For IrO2 (rutile), the aim is a lattice parameter a of 4.5734 Å, within 0.0100 Å. The share of Ir replaced by W is varied, and each setting is calculated with r2SCAN in the unnamed code. The accessible settings are limited to 0, 25, 50, 75 and 100 %.

At 25 %, the first calculation gives 4.5495 Å. This value is too low. One run does not show which way to move, so a second run is made at 0 %. It gives 4.4877 Å. The direction of the last step was wrong. The search turns to 50 %, which yields 4.5766 Å. This result is within the tolerance. No further run is needed.